# The strain along [0001] under uniaxial stress at which AlAs (wurtzite) reaches a target transverse strain

For AlAs (wurtzite), we search for the strain along [0001] under uniaxial stress at which the transverse strain equals −0.371 % within 0.040 %. All runs use PBEsol+D3 in SIESTA 5.4.2. The set of possible settings consists of -2, -1, +1 and +2 % and nothing in between.

The first run, at +1 %, gives −0.198 %. We know that a crystal that is stretched in one direction usually shrinks across it. With the current value too high, this points to +2 %, which yields −0.387 %. The result meets the target −0.371 % within the tolerance, and we stop here after two runs.